### Crystals of three elements screened for a target density

Which of 12 crystals of three elements has a density of 5.1 g/cm³, within 0.1 g/cm³? To answer this, the density is calculated with GFN1-xTB in tblite 0.8.0 for one candidate after another.

The table below lists the mean atomic mass of each candidate, which is already known.

```
candidate  structure  mean atomic mass (u)
Ga5As4N         Imm2                  66.2
SiGe5Sn2         I-4                  78.6
B4SbP3         I-42m                  32.2
Al5GaAs6        P31m                  54.5
Ti4CN3          R-3m                  30.7
W2SeS3        P2_1/m                  90.5
AlB5N6            Cm                  13.8
Ga2InAs3      P6_3mc                  79.8
GaAlP2            Cm                  39.7
Ga2InAs3      Cmc2_1                  79.8
Al4SbP3           Cm                  40.3
AlGa2P3         P3m1                  43.2
```

The selection is guided by a trend seen in earlier results for crystals of three elements: a higher mean atomic mass mostly comes with a higher density.

Starting with GaAlP2, the calculated density is 3.0 g/cm³.

Since the value is too low, the next choice is Ga5As4N, with a higher mean atomic mass of 66.2 u. The result is 5.2 g/cm³.

The result lies within the tolerance, which makes this the crystal the search set out to find.